# Which of the crystals of space group P3m1 that contain selenium has the band gap we need

I looked for one of 15 crystals of space group P3m1 that contain selenium with a band gap of 1.20 eV within 0.10 eV, calculating the candidates one by one with HSE06 in VASP. I should mention that the crystal structures were relaxed beforehand with PBEsol, not with the method used here.

Here are the candidates with their mean atomic mass, which we already know:

```
candidate,mean atomic mass (u)
Hg4SeS3,122
Hg3TeSeS,140
MgCdSe2,74
Mg2SeS,40
Zn3Pb3Se5S,104
ZnCdHgSe3,103
Mg3Te2Se,68
ZnPbSe2,108
Hg4TeSe3,146
MnHgTeSe,116
Pb3TeSeS,143
Cd4Hg2Se3S3,99
Cd5HgSe3S3,91
ZnPb3Se4,125
Cd2HgTe2Se,127
```

Past results for crystals of space group P3m1 that contain selenium show the mean atomic mass and band gap moving in opposite directions for the most part, with a higher mean atomic mass generally meaning a smaller band gap. That shaped the order of the search. I started with Hg4SeS3, which came out at 0.16 eV. That is too low, so the next candidate had a lower mean atomic mass: Cd4Hg2Se3S3, at 99 u. It gave 0.83 eV. Drawing a straight line through the two latest results gives about 86 u for the mean atomic mass. Cd5HgSe3S3, at 91 u, is the nearest of the remaining crystals, and its result was 1.16 eV. So the answer is Cd5HgSe3S3, at 1.16 eV, found in three runs.